Selecting a candidate by estimated Vickers hardness from crystals that contain aluminium

Target: an estimated Vickers hardness of 35.5 GPa, within 0.1 GPa, among 13 crystals that contain aluminium. Each candidate is calculated in turn with PET-OMAD-S in UPET 0.3.1. From earlier calculations, the bulk modulus of each candidate is:

```
candidate       structure  bulk modulus (GPa)
AlGaSbAs       I2_12_12_1               56.44
AlGa2In2Sb5          C222               44.06
AlInAs2               R3m               59.60
AlIn4Sb5             Imm2               41.17
AlGaIn2P4            P3m1               71.61
Al2GaInSb3As           Pm               49.76
Al2AsP             P2_1/m               66.66
Al4As3P              Amm2               70.91
Al2Ga2InSb4As          C2               50.16
Al5As3P2               Cm               73.72
AlB5N6               P3m1              318.99
AlIn6BP6N2           Imm2               84.72
Al2AsP              P-4m2               76.08
```

For crystals that contain aluminium, earlier results link a higher bulk modulus to a higher estimated Vickers hardness in most cases. The choice of candidates follows that trend. Run 1: AlInAs2, with 4.3 GPa. That is too low, so a crystal with a higher bulk modulus is next: AlB5N6, with a bulk modulus of 318.99 GPa. It gives 35.5 GPa. Since this crystal fits, the search stops after two runs.